Candidates from crystals of space group I-4m2 with a prescribed maximum zone-centre phonon frequency without LO shift

This section describes a search among 8 crystals of space group I-4m2 for a maximum zone-centre phonon frequency without LO shift of 709.29 cm⁻¹ (tolerance 20.00 cm⁻¹). Candidates were calculated sequentially with PBEsol in VASP.

The following table lists, for each candidate, the bulk modulus established in earlier calculations.

| candidate | bulk modulus (GPa) |
|---|---|
| ZnCd2S3 | 66.52 |
| Hf2SiSnO8 | 212.26 |
| In5SbP4 | 59.99 |
| Zn2HgS3 | 72.02 |
| B3SbAs2 | 126.52 |
| Al5As4P | 75.13 |
| MgZn2Se3 | 58.54 |
| GaIn2As2P | 62.64 |

Among crystals of space group I-4m2, a higher bulk modulus has in earlier results mostly gone with a higher maximum zone-centre phonon frequency without LO shift. The selection of candidates was guided accordingly.

The calculation for GaIn2As2P, the first candidate, gives 311.20 cm⁻¹. Being below the target, this result points to a higher bulk modulus. B3SbAs2, with 126.52 GPa, was therefore calculated next and gives 687.08 cm⁻¹. As the result falls short of the target, we turned to Hf2SiSnO8, whose bulk modulus is higher (212.26 GPa). The calculated value is 943.01 cm⁻¹. After three runs, the search was stopped without a match. On the basis of the results obtained and the rule used to guide the search, the crystal sought should have a bulk modulus between 126.52 GPa and 212.26 GPa, but none of the untried candidates falls within this range. The closest value found was that of B3SbAs2, at 687.08 cm⁻¹.